The density of 11 crystals of space group C2/m is not yet known. One with 7.167 g/cm³, within 0.400 g/cm³, is wanted. They are calculated one at a time with PBEsol in VASP. The mean atomic mass of each candidate is already known:

| candidate | mean atomic mass (u) |
|---|---|
| TaWC2 | 97 |
| MgHgO10 | 32 |
| Ni3Ag2Sn2 | 90 |
| NaLi3C2O6 | 14 |
| K4AgAuAs2 | 76 |
| AgAu4 | 179 |
| Ti2TaNbO8 | 41 |
| ZrSiO4 | 31 |
| Al5CoNi2Rh2 | 52 |
| TiVN2 | 32 |
| NiCu6 | 63 |

Among crystals of space group C2/m, those with a higher mean atomic mass mostly have a higher density. Earlier results show this. The search uses it. TaWC2 goes first and gives 15.158 g/cm³. That is too high. The next candidate has a lower mean atomic mass. It is ZrSiO4, at 31 u, and it gives 4.184 g/cm³. A linear estimate from the last two results gives a mean atomic mass of about 49 u. The nearest remaining candidate is Al5CoNi2Rh2, with 52 u. Its result is 6.980 g/cm³. Al5CoNi2Rh2 gives 6.980 g/cm³, which meets the target of 7.167 g/cm³. The search needed three runs.